Here we're looking for the biaxial strain in the (001) plane that gives Sr2ScTaO6 (C2/c) a density of 6.04 g/cm³, within 0.01 g/cm³. The calculations are done with MACE-MPA-0 in MACE 0.3.16. The runs are limited to 0, +0.5, +1 and +1.5 %, with nothing in between.

At 0 %, the result is 6.12 g/cm³. So far the result is too high. The physics helps here: stretching a crystal usually lowers its density. Following that, we pick +1 %, which comes out at 6.04 g/cm³. So we're within the tolerance, and that ends the search.